The question is which of 11 crystals of space group P2/m reaches a mean nearest-neighbour distance of 2.24 Å, with a tolerance of 0.03 Å. Candidates are calculated individually with PBE in the unnamed plane-wave code. The mean atomic mass is already known for every candidate and is listed below.

| candidate | mean atomic mass (u) |
|---|---|
| NaLiSn4As4 | 80.4 |
| Co2NiRuSi8 | 41.9 |
| TiTaAg2 | 111.1 |
| TaNbC | 95.3 |
| TiNi2MoSi4 | 46.7 |
| Ti3NbO8 | 30.4 |
| MnFe2Ni | 56.3 |
| Sn4Te2SeS | 105.1 |
| GeSn3O8 | 46.4 |
| Zr2TiCrN4 | 42.3 |
| Ti2TaNbMo4 | 94.2 |

Earlier results for crystals of space group P2/m show that those with a higher mean atomic mass mostly have a larger mean nearest-neighbour distance. This guides the choice of the next candidate.

1. For the first candidate, NaLiSn4As4, the mean nearest-neighbour distance comes out as 2.77 Å.
2. Above target. Next is Co2NiRuSi8, chosen for its lower mean atomic mass (41.9 u), with the result 2.33 Å.
3. On a linear estimate, the target corresponds to a mean atomic mass of about 34.0 u. Among the candidates not yet tried, Ti3NbO8 is closest with 30.4 u. Its result is 1.98 Å.

Result of the search: no match. To meet the target of 2.24 Å, the wanted crystal should have a mean atomic mass between 30.4 u and 41.9 u, judging from the computed values and the rule used to choose candidates. No untried candidate lies in this range. The best result was 2.33 Å, for Co2NiRuSi8.